Task: find the biaxial strain in the (100) plane at which the density of SiGeSn (Cm) reaches 4.464 g/cm³, within 0.007 g/cm³. Each trial is a PBE calculation in GPAW. The settings that can be run are 0, +0.8, +1.6 and +2.4 %, and nothing in between.

The first run, at 0 %, gives 4.605 g/cm³. So far the result is too high, and it is known that stretching a crystal usually lowers its density. The search therefore continues with +0.8 % and obtains 4.556 g/cm³. Drawing a straight line through the last two results gives an estimate of about +2.30 %. We run at +2.4 %, the nearest available setting, and get 4.462 g/cm³. That is close enough to 4.464 g/cm³ to lie within the tolerance, so the search stops after three runs.